Using SevenNet with SevenNet-l3i5, several runs were made to find the biaxial strain in the (111) plane at which CdS (zinc blende) has a strain normal to the plane of 2.53 %, allowing a difference of 0.30 %. Calculations can only be carried out at the following settings: -3, -1.5, +1.5 and +3 %.

The value at +1.5 %, the first setting tried, is −1.43 %. The current result is too low. From physics it is known that a crystal that is stretched in a plane usually gets thinner across it. Following this, the next run used −3 % and gave 2.72 %.

Since this lies within the tolerance, no further runs are needed. If the runs are interpolated, the setting for exactly 2.53 % comes out as about −2.79 %.